Selection of a crystal with a target maximum zone-centre phonon frequency without LO shift from crystals of three elements

The aim is to identify which of 16 crystals of three elements has a maximum zone-centre phonon frequency without LO shift of 714.5 cm⁻¹ within 30.0 cm⁻¹. Candidates are calculated one after another with PET-OMat-S+D3(BJ) in UPET. The bulk modulus of each candidate, known from earlier calculations, is listed below.

```
candidate             bulk modulus (GPa)
TaPBr8 (P2/m)                       16.1
ZnCdCl4 (C2/m)                      22.2
Sc4InN5 (I4/m)                     200.0
Hf3Si3N8 (R-3m)                    232.0
Hf3SeS5 (R3)                        37.8
C8NCl4 (P-1)                        11.9
CaLiSb (P4/nmm)                     40.8
HfVO4 (P2_1)                       182.6
NbAlO4 (I-4m2)                     173.4
Mg3Te2Se (P3m1)                     40.2
Mg2PI (R3m)                         28.4
Sr6GeO8 (Fm-3m)                     91.7
MgSnN2 (R-3m)                      164.9
Hg2SeS (Pmc2_1)                     50.6
Si3Ge6Sn5 (R3m)                     50.8
LiGaC (half-Heusler)               118.6
```

The choice of candidates is guided by earlier results for crystals of three elements, in which a higher bulk modulus mostly goes with a higher maximum zone-centre phonon frequency without LO shift.

The calculation of LiGaC is carried out first and gives 549.9 cm⁻¹.

A higher bulk modulus is sought in the next candidate because the last result lies below the target. This leads to MgSnN2, with 164.9 GPa, which gives 595.0 cm⁻¹.

This result is below the target, so a crystal with a higher bulk modulus is taken next: HfVO4, whose bulk modulus is 182.6 GPa. It gives 748.7 cm⁻¹.

From the last two results, a linear estimate points to a bulk modulus of roughly 178.7 GPa. Among those left, NbAlO4 is closest with 173.4 GPa. It returns 701.2 cm⁻¹.

This is within the tolerance around the target of 714.5 cm⁻¹, so this crystal is the one sought. The search is ended after four runs.